**Selecting, from crystals that contain scandium, a crystal of given density**

Calculations with WC in SIESTA are used to find, among 12 crystals that contain scandium, a crystal with a density of 5.943 g/cm³, within 0.200 g/cm³. The candidates are treated one at a time. The mean atomic mass of each candidate is already known and is listed in the following table.

```
candidate    structure  mean atomic mass (u)
ScPd         CsCl type                    76
ScAl3N4          Pm-3m                    23
ScB2            P6/mmm                    22
Sc2GaN3           Immm                    34
ScGaN2            R-3m                    36
ScGaIn2O6           R3                    44
LuScBiSb           R3m                   138
ScAl3N4          P-43m                    23
ScPd3       Cu3Au type                    91
ScN          rock salt                    29
ScGaO3            P3m1                    33
La3Sc2TiO9        Cmmm                    47
```

For crystals that contain scandium, previous results suggest that the mean atomic mass and the density tend to rise together: those with a higher mean atomic mass mostly have a higher density. This serves as a guide in the present search.

As the first candidate, ScN is calculated, yielding a density of 4.371 g/cm³.

To raise the result, a candidate with a higher mean atomic mass is selected, namely La3Sc2TiO9 (47 u). It yields 6.027 g/cm³.

This crystal is therefore the one that was sought, and the search ends after two runs.